Which of these 10 crystals of space group I-4m2 that contain oxygen has a maximum zone-centre phonon frequency without LO shift of 815.3 cm⁻¹, give or take 20.0 cm⁻¹? We work through them one by one with MACE-MPA-0 runs in MACE.

The candidates with their known mean atomic mass:

```json
[
  {"candidate": "ScTaSi2O8", "mean atomic mass (u)": 34.17},
  {"candidate": "La2Zr3ZnO10", "mean atomic mass (u)": 48.55},
  {"candidate": "LuScNb2O8", "mean atomic mass (u)": 44.48},
  {"candidate": "YTaSi2O8", "mean atomic mass (u)": 37.83},
  {"candidate": "TaNbAl2O8", "mean atomic mass (u)": 37.98},
  {"candidate": "LaTaSi2O8", "mean atomic mass (u)": 42.00},
  {"candidate": "NaLu2AgO4", "mean atomic mass (u)": 68.10},
  {"candidate": "HfCdAs2O8", "mean atomic mass (u)": 47.39},
  {"candidate": "K2LaNdO4", "mean atomic mass (u)": 53.17},
  {"candidate": "NbAlSiGeO8", "mean atomic mass (u)": 29.05}
]
```

For crystals of space group I-4m2 that contain oxygen, past results show mean atomic mass and maximum zone-centre phonon frequency without LO shift mostly moving in opposite directions: a higher mean atomic mass, a lower maximum zone-centre phonon frequency without LO shift. That steers the search.

1. Starting with YTaSi2O8: 1014.3 cm⁻¹.
2. The last result is above the target, so the search moves to a higher mean atomic mass. HfCdAs2O8, with 47.39 u, gives 847.0 cm⁻¹.
3. A straight line through the last two results puts the target at a mean atomic mass of about 49.20 u. Of those left, La2Zr3ZnO10 (48.55 u) is closest, and it gives 680.3 cm⁻¹.

Stopping the search for now, with the target of 815.3 cm⁻¹ not reached. Based on the rule behind the search and the results in hand, the crystal would need a mean atomic mass in the range 47.39 u to 48.55 u, and none of the remaining candidates is in that range. The closest value came from HfCdAs2O8: 847.0 cm⁻¹.